# Exercise: screening films that contain silicon by work function

The task is to find, among 11 films that contain silicon, one whose work function is 4.04 eV to within 0.03 eV. Each candidate is calculated in turn with PBEsol in GPAW.

Earlier calculations give the mean nearest-neighbour distance of each candidate, listed in the table below.

```
candidate	crystal structure	film	mean nearest-neighbour distance (Å)
SiC(10-10)	NiAs type	9.9 Å	1.9936
W2MoSi4Ge2(010)	C2/m	4.6 Å	2.5234
ZrTiSi4(001)	C2/m	14.4 Å	2.5008
ScNbSi4(110)	F222	6.4 Å	2.4718
Hf2GaSi(100)	Pmn2_1	5.6 Å	2.6130
ScCo2Si2(100)	I4/mmm	3.7 Å	2.2930
TiPtSi2(100)	Pmn2_1	6.0 Å	2.4908
NiSi(001)	P2_13	8.9 Å	2.3127
CaAlSi(11-20)	P-6m2	6.3 Å	2.6580
PdSi(010)	Pnma	5.2 Å	2.3890
ZrTiSi2Ge2(100)	C2	8.7 Å	2.5755
```

Among films that contain silicon, a larger mean nearest-neighbour distance mostly goes with a smaller work function, according to earlier results. This helps us choose the next candidate.

The first candidate is ScNbSi4(110), and its work function comes out as 4.08 eV.

The result is above the target. The next candidate should have a larger mean nearest-neighbour distance, so we take TiPtSi2(100) (2.4908 Å) and obtain 4.62 eV.

Here the guide fails, since TiPtSi2(100) moved away from the target. The mean nearest-neighbour distance is only part of the story, so we keep searching. Since the value is too high, we look for a larger mean nearest-neighbour distance. CaAlSi(11-20), at 2.6580 Å, gives 4.06 eV.

This crystal meets the requirement, and we stop here after three runs.